Using CP2K 2026.2 and PBE, a series of runs was performed on Si3N4 (P31c) to locate the biaxial strain in the (10-10) plane at which its band gap equals 4.694 eV within 0.009 eV. Structural relaxation was carried out beforehand with PBEsol, and the resulting structures were used without further change. The setting may take the values -1.5, -1, -0.5 and 0 % and no others.

The value obtained at 0 %, the starting point, is 4.752 eV.

With the first run at the outermost setting and its value too high, only settings on the opposite side are left to consider. The next run, at -0.5 %, gives 4.696 eV.

As this lies within the tolerance around the target value, 4.694 eV, the search stops here after two runs.